Aim: find which of 14 crystals that contain mercury has a longitudinal speed of sound of 2.076 km/s, within 0.060 km/s. The longitudinal speed of sound is calculated with PET-MAD-S 1.6+D3(BJ) in UPET, one candidate at a time.

Known values of mean nearest-neighbour distance from earlier calculations are given in the table for each candidate.

```json
[
  {"candidate": "Zn4HgSe2S3 (R3m)", "mean nearest-neighbour distance (Å)": 2.366},
  {"candidate": "Zn4Hg4Te5S3 (P3m1)", "mean nearest-neighbour distance (Å)": 2.556},
  {"candidate": "Mg2HgTe2Se (Imm2)", "mean nearest-neighbour distance (Å)": 2.701},
  {"candidate": "Zn2BeHg3Te6 (Cm)", "mean nearest-neighbour distance (Å)": 2.619},
  {"candidate": "Ga2HgS4 (Aem2)", "mean nearest-neighbour distance (Å)": 2.298},
  {"candidate": "HgTe (P3_221)", "mean nearest-neighbour distance (Å)": 2.703},
  {"candidate": "Zn2CdHgS4 (R3m)", "mean nearest-neighbour distance (Å)": 2.391},
  {"candidate": "CsHgSb (P6_3/mmc)", "mean nearest-neighbour distance (Å)": 3.215},
  {"candidate": "Zn3HgTe2Se2 (Pmm2)", "mean nearest-neighbour distance (Å)": 2.537},
  {"candidate": "Zn2Cd3HgSe6 (P3m1)", "mean nearest-neighbour distance (Å)": 2.545},
  {"candidate": "Cd2Hg2Te3Se (Cm)", "mean nearest-neighbour distance (Å)": 2.745},
  {"candidate": "MgCdHgS3 (P3m1)", "mean nearest-neighbour distance (Å)": 2.492},
  {"candidate": "Zn4HgTe5 (Imm2)", "mean nearest-neighbour distance (Å)": 2.646},
  {"candidate": "Hg7Se2S5 (I-4m2)", "mean nearest-neighbour distance (Å)": 2.576}
]
```

Guide for the search: in earlier results for crystals that contain mercury, the longitudinal speed of sound is mostly lower where the mean nearest-neighbour distance is larger. Hg7Se2S5 is calculated first. The longitudinal speed of sound is 3.021 km/s. The last result is too high, so the search moves to a larger mean nearest-neighbour distance. HgTe (2.703 Å) gives 2.086 km/s. It meets the target of 2.076 km/s within the tolerance. The search stops after two runs.